Which of these 11 crystals of space group Imma that contain zinc has a density of 4.273 g/cm³, give or take 0.300 g/cm³? One candidate at a time, PET-OMat-S calculations in UPET answer that.

Below is the mean atomic mass of each candidate, which is known in advance.

| candidate | mean atomic mass (u) |
|---|---|
| BaZn2 | 89.4 |
| ZnSiH6 | 12.4 |
| HfZnCd | 118.8 |
| MgZnSe2 | 61.9 |
| YZnPb | 120.5 |
| ZnInPt | 125.1 |
| ZnCoNiO4 | 35.3 |
| ZnAlInO4 | 38.7 |
| ZnGeH6 | 18.0 |
| ZnCoSiO4 | 30.9 |
| ZnSnH6 | 23.8 |

Going by earlier results for crystals of space group Imma that contain zinc, those with a higher mean atomic mass mostly have a higher density. This guides which one to try.

Starting with ZnCoNiO4, the result is 5.803 g/cm³. To bring the value down, ZnSiH6 is next, as its mean atomic mass is lower (12.4 u). The result is 1.713 g/cm³. Drawing a straight line through the last two points, the target sits near a mean atomic mass of 26.7 u. The closest remaining candidate is ZnSnH6 at 23.8 u, which gives 2.654 g/cm³. To bring the value up, ZnCoSiO4 is next, as its mean atomic mass is higher (30.9 u). The result is 5.058 g/cm³. Unfortunately the search came up empty. What I have so far, combined with the rule used to pick candidates, says the wanted mean atomic mass lies between 23.8 u and 30.9 u. None of the untried candidates falls in that range. Closest was ZnCoSiO4, at 5.058 g/cm³.